We look for a crystal with a Debye temperature of 487 K, give or take 10 K, among 14 crystals that contain tin. The calculations use r2SCAN in the unnamed plane-wave code and are done for one candidate at a time.

From earlier calculations we already know the mean nearest-neighbour distance of every candidate. These values are collected in the following table.

| candidate | mean nearest-neighbour distance (Å) |
|---|---|
| MnRu5Sn6 (C2/m) | 2.683 |
| Mg2SnO4 (spinel) | 2.000 |
| Si9Ge2Sn (Fmm2) | 2.381 |
| CuAuSn2 (P-3m1) | 2.683 |
| CoNiSn2 (P4/mmm) | 2.703 |
| SiSn4 (R-3m) | 2.700 |
| CuAg2Sn (I-4m2) | 2.875 |
| HfSnO4 (Cmmm) | 2.070 |
| SnO2 (I-42d) | 1.943 |
| PdPtSn2 (P-3m1) | 2.741 |
| SrSn2PbO6 (P4/mmm) | 2.199 |
| MgSnN2 (P3m1) | 2.045 |
| Si9GeSn2 (Fmm2) | 2.400 |
| Sn4Se3S5 (R3m) | 2.614 |

Since earlier results for crystals that contain tin show the Debye temperature mostly falling as the mean nearest-neighbour distance rises, we choose candidates with this in mind.

We start with CoNiSn2. The calculation gives 174 K.

The result is below the target. The next candidate should have a smaller mean nearest-neighbour distance, so we take Mg2SnO4 (2.000 Å) and obtain 574 K.

From a straight line through the last two results we estimate a mean nearest-neighbour distance of 2.153 Å. The nearest candidate left is SrSn2PbO6, with 2.199 Å, giving 493 K.

The result fits the target of 487 K, so this is the crystal we wanted. In all, the search took three runs.